Using the unnamed code at the r2SCAN level, we search for the strain along [001] under uniaxial stress at which NiSe (P4_2/mmc) attains a transverse strain of 1.46 %, to within 0.10 %. The settings considered here are limited to -3, -1.5, +1.5 and +3 %.

An initial run at +1.5 % yields -0.75 %. The result to date is too low. It is established that a crystal that is stretched in one direction usually shrinks across it, so the search continues with -1.5 %, for which a value of 0.67 % is obtained. A linear estimate from the two latest runs gives approximately -3.2 %. Running at the nearest available setting, -3 %, yields 1.39 %. The target is reproduced within the tolerance, and the search terminates at this point.

The runs are tabulated below in the order in which they were made.

| strain (%) | transverse strain (%) |
|---|---|
| 1.5 | -0.75 |
| -1.5 | 0.67 |
| -3 | 1.39 |